The density of Ge3Sn (P-3m1) and the biaxial strain in the (0001) plane needed to reach a given value

Our aim is to find the biaxial strain in the (0001) plane at which Ge3Sn (P-3m1) has a density of 5.541 g/cm³, within 0.010 g/cm³. To this end we carry out a series of PBEsol calculations in the unnamed plane-wave code. The calculations, however, can be carried out only at -1.6, -0.8, 0, +0.8 and +1.6 %, so any answer has to come from among these settings.

Our first run is made at 0 % and returns 5.443 g/cm³. So far the result is too low. Physics tells us that stretching a crystal usually lowers its density, and following that hint we move to -1.6 %, where the value comes out at 5.577 g/cm³. Fitting a straight line to the last two points, we expect the target at about -1.17 %, so the next run is at -0.8 %, the nearest available setting. It yields 5.510 g/cm³. The target of 5.541 g/cm³ falls between the results for -1.6 % and -0.8 %, two adjacent settings, and neither is close enough to count. We therefore report the closer one, -0.8 %, with 5.510 g/cm³, and note that a linear estimate puts the target at about -1.17 %.